There are 13 candidates, all of them crystals of three elements. We want one with a formation energy of -0.54 eV/atom, accurate to 0.10 eV/atom. The calculations use PBEsol, run in VASP. Before starting, we collect the volume per atom of each candidate. These results come from earlier calculations and appear in the table below.

<table>
<tr><th>candidate</th><th>volume per atom (Å³)</th></tr>
<tr><td>ZnIn2Se4 (P-42m)</td><td>26.556</td></tr>
<tr><td>YGa2N3 (Immm)</td><td>11.200</td></tr>
<tr><td>MgGeSb2 (Pna2_1)</td><td>31.232</td></tr>
<tr><td>Fe2Co5Pd3 (P3m1)</td><td>12.001</td></tr>
<tr><td>SnSO4 (Cmmm)</td><td>11.171</td></tr>
<tr><td>TiTaIr4 (F-43m)</td><td>15.625</td></tr>
<tr><td>Hf2TiO6 (P-3m1)</td><td>10.083</td></tr>
<tr><td>ZrNbO4 (P2_1/m)</td><td>10.720</td></tr>
<tr><td>BaLu2Hf (P-6m2)</td><td>29.652</td></tr>
<tr><td>SiSn3Pb6 (R3m)</td><td>36.872</td></tr>
<tr><td>HfW7N8 (Cmmm)</td><td>10.323</td></tr>
<tr><td>GaAlAs2 (Pm)</td><td>22.805</td></tr>
<tr><td>MoPb2O5 (C2/m)</td><td>17.214</td></tr>
</table>

Earlier results for crystals of three elements show a trend. Those with a larger volume per atom mostly have a higher formation energy. We use this to guide the choice. A first calculation for ZrNbO4 yields a formation energy of -2.98 eV/atom. This is too low. So we choose a crystal with a larger volume per atom: BaLu2Hf, with 29.652 Å³. It gives 0.24 eV/atom. A straight line through the last two results puts the target at a volume per atom of about 25.066 Å³. Of the remaining crystals, ZnIn2Se4 comes nearest, with 26.556 Å³. It gives -0.56 eV/atom. This is within the tolerance. So this crystal is the one we were looking for.